### A crystal with a chosen ionisation energy among films that contain silver

The task in this entry is to find, among 10 films that contain silver, one whose ionisation energy is 5.9 eV within 0.1 eV. Each candidate is calculated separately with PBEsol in VASP 6.6.1. From earlier calculations, the candidates have the mean nearest-neighbour distances shown here.

\begin{tabular}{lrrr}
\hline
candidate & crystal structure & film & mean nearest-neighbour distance (Å) \\
\hline
Ag2SO4(010) & Fddd & 11.3 Å & 1.716 \\
CuAgBr2(11-20) & R3m & 6.1 Å & 2.430 \\
AgAuS(100) & Cmcm & 8.9 Å & 2.413 \\
InAgSe2(110) & I-42d & 12.9 Å & 2.571 \\
Li3Ag2I5(110) & – & 10 Å, Ag at the surface & 2.875 \\
Na4Ag2S3(111) & – & 11 Å, Ag at the surface & 2.750 \\
BaAgAs(11-20) & P6\_3/mmc & 9.1 Å & 2.774 \\
InAgGe2O6(11-20) & R-3 & 10.4 Å & 1.894 \\
Ag5Br2Cl3(100) & Immm & 7.8 Å & 2.615 \\
AgGaS2(110) & I-42d & 12.0 Å & 2.307 \\
\hline
\end{tabular}

The choice is guided by a trend seen earlier for films that contain silver. Where the mean nearest-neighbour distance is larger, the ionisation energy is mostly lower.

The first candidate is Ag2SO4(010), and its ionisation energy comes out as 6.1 eV. Since the result lies above the target, I choose a candidate with a larger mean nearest-neighbour distance. It is InAgGe2O6(11-20) (1.894 Å), and the result is 6.9 eV. Contrary to the rule of thumb, InAgGe2O6(11-20) lands further from the target. The mean nearest-neighbour distance evidently does not decide everything, and the search goes on. Since the result lies above the target, I choose a candidate with a larger mean nearest-neighbour distance. It is AgGaS2(110) (2.307 Å), and the result is 6.0 eV. The search is complete after three runs, since this is the crystal sought.